Among 12 crystals of four elements, we look for a maximum zone-centre phonon frequency without LO shift of 225.2 cm⁻¹, within 20.0 cm⁻¹, and run SevenNet-l3i5 in SevenNet 0.13.0 on one candidate at a time.

The known mean atomic mass of all candidates appears in the table below.

```
candidate   structure  mean atomic mass (u)
Sr2TiBiSe6     P4/mmm                 90.59
BaCuSnS4         I4mm                 63.98
FeNiPdPt         Pmmm                104.01
La2ScTiO6      P4/mmm                 46.66
GaInCd2O5    P6_3/mmc                 54.37
Rb3Ta2NbO9      P-3m1                 57.01
CaMg2HgSe4        R3m                 75.65
Nb2WCN2            Pm                 68.28
Ba3Ti2SnO9       Cmm2                 51.36
Ta2WCN2          P3m1                 97.63
SiGeP2O          P2_1                 35.73
Zr2HfPb3O9       Cmmm                 75.10
```

Among crystals of four elements, a higher mean atomic mass mostly goes with a lower maximum zone-centre phonon frequency without LO shift, according to earlier results. The search uses this to pick the next candidate.

The first candidate is CaMg2HgSe4, and its maximum zone-centre phonon frequency without LO shift comes out as 262.5 cm⁻¹.

Since the value lies above the target, we choose a higher mean atomic mass and calculate Ta2WCN2 (97.63 u), which gives 620.8 cm⁻¹.

With Ta2WCN2, the value moves away from the target despite the rule of thumb. The mean atomic mass is thus not the only factor, and we go on. Since the value lies above the target, we choose a higher mean atomic mass and calculate FeNiPdPt (104.01 u), which gives 206.4 cm⁻¹.

This crystal is the one the search looks for, so it ends here.